Our goal here is a volume per atom of 22.921 Å³ for Mg (hcp), within 0.010 Å³. We vary the biaxial strain in the (0001) plane and calculate each setting with SevenNet-l3i5 in SevenNet 0.13.0. The settings we can actually compute are 0, +0.5, +1 and +1.5 %, and that is the full list.

At +1.5 %, our first calculation gives 23.209 Å³. Right now we are too high. Here the physics helps: stretching a crystal usually gives it more volume. That points us to +1 %, which gives 23.105 Å³. A straight line through our last two results says about +0.12 %. We pick 0 %, the setting nearest to it, and get 22.914 Å³. We are within the tolerance now, so we can stop. In total it takes three runs.